**Screening crystals of space group P-6m2 that contain oxygen for a target effective electron mass**

This search examines 12 crystals of space group P-6m2 that contain oxygen for an effective electron mass of 0.418 mₑ, with a tolerance of 0.020 mₑ. Each candidate is calculated individually with PBEsol, using VASP. The minimum direct gap of each candidate is known from earlier calculations and is listed below.

\begin{tabular}{lr}
\hline
candidate & minimum direct gap (eV) \\
\hline
KSrCO3F & 4.161 \\
AlGaIn2O6 & 2.107 \\
Sc2ZnGeO6 & 0.299 \\
CsCdHCO3 & 0.586 \\
BaSrZr2O6 & 2.785 \\
Al2AgAuO4 & 1.798 \\
Y2CuAgO4 & 2.445 \\
CaZnO2 & 1.171 \\
CuAgBi2O4 & 1.241 \\
YSc2AlO6 & 3.450 \\
Sc2ZnSnO6 & 0.548 \\
Sc2ZnSiO6 & 0.615 \\
\hline
\end{tabular}

The choice of candidates is guided by earlier results for crystals of space group P-6m2 that contain oxygen, in which a larger minimum direct gap mostly accompanies a larger effective electron mass. The search begins with Al2AgAuO4, which gives 0.538 mₑ. Since the result is too high, the search moves to a smaller minimum direct gap. The candidate CuAgBi2O4, whose minimum direct gap is 1.241 eV, gives 0.404 mₑ. Accordingly, this is the crystal sought, and the search is concluded.